Goal: a formation energy of -2.1922 eV/atom (tolerance 0.0100 eV/atom) for Cs2NaLaCl6 (Fm-3m), by adjusting the share of Cl replaced by Br. Method: PBEsol in VASP. I can only run calculations at the following settings: 0, 33.3, 66.7, 83.3 and 100 %.

I began with a run at 100 %, which gave -1.9837 eV/atom. Because the first result was too high at the extreme setting, only one side of the range is left to search. I took 83.3 % next and obtained -2.0168 eV/atom. I continued in the same direction to 33.3 %, since the previous step had not gone far enough. It gave -2.1167 eV/atom. The value moved the right way, but not enough. The next run, at 0 %, gave -2.1857 eV/atom. The result lies within the tolerance of the target, so no further runs are needed.